Goal: find the pressure that brings the density of Ca2ZnCl2O2 (I4/mmm) to 4.298 g/cm³ within 0.030 g/cm³, using PBEsol+D3 calculations in SIESTA 5.4.2. Runs are available only at 0, 5, 10 and 15 GPa.

At 5 GPa the result is 3.982 g/cm³. It is known that pressure raises the density. The value I have is too low, so I stepped to 15 GPa on the appropriate side and obtained 4.301 g/cm³. The result is within tolerance of the target, so no further runs are needed. Total: two runs.